Tuning the density of ZrHf3O8 (P-42m) by biaxial strain in the (001) plane

Calculations with PBE in VASP 6.6.1 serve to establish the biaxial strain in the (001) plane at which ZrHf3O8 (P-42m) attains a density of 9.01 g/cm³, within 0.02 g/cm³. The available runs are restricted to the settings 0, +0.8, +1.6 and +2.4 %.

A first calculation at 0 % gives 9.24 g/cm³.

The last value was too high. Because stretching a crystal usually lowers its density, the search continued at +0.8 %, where the value is 9.12 g/cm³.

The last two results, joined by a straight line, reach the target at roughly +1.53 %. At +1.6 %, the nearest available setting, the result is 9.01 g/cm³.

The value is within the tolerance of the target, so the search stops here, after three runs in total.